A screen of crystals that contain vanadium by formation energy

Which of 12 crystals that contain vanadium has a formation energy of -1.0034 eV/atom, within 0.0500 eV/atom? The formation energy is calculated for one candidate at a time. The calculations use r2SCAN in VASP 6.6.1.

The mean nearest-neighbour distance of every candidate is known from earlier calculations. Here they are.

| candidate | structure | mean nearest-neighbour distance (Å) |
|---|---|---|
| V4Ge5Sn | I-4 | 2.4285 |
| VPt2 | Immm | 2.6903 |
| Ta3VSe10 | Amm2 | 2.3608 |
| VSiGe | F222 | 2.5013 |
| NbV2N3 | P-6 | 1.9581 |
| K2LiVS4 | Fddd | 2.4666 |
| V5CN4 | R-3m | 2.0427 |
| VInPb2O6 | P4/mmm | 2.1045 |
| Ti2TaVSi4 | Pmmm | 2.5407 |
| Ta2Nb2V3N7 | C2/m | 2.0593 |
| TiVC2 | P4/mmm | 2.1095 |
| V2SiS2N2 | P-6m2 | 2.0728 |

Among crystals that contain vanadium, a larger mean nearest-neighbour distance mostly goes with a higher formation energy. Earlier results show this. We use it to pick the next candidate.

First comes NbV2N3. Its result is -1.2533 eV/atom. That is too low. So the next crystal should have a larger mean nearest-neighbour distance. The choice is V2SiS2N2, with a mean nearest-neighbour distance of 2.0728 Å. It gives -0.9857 eV/atom. This crystal meets the target of -1.0034 eV/atom. The search is complete.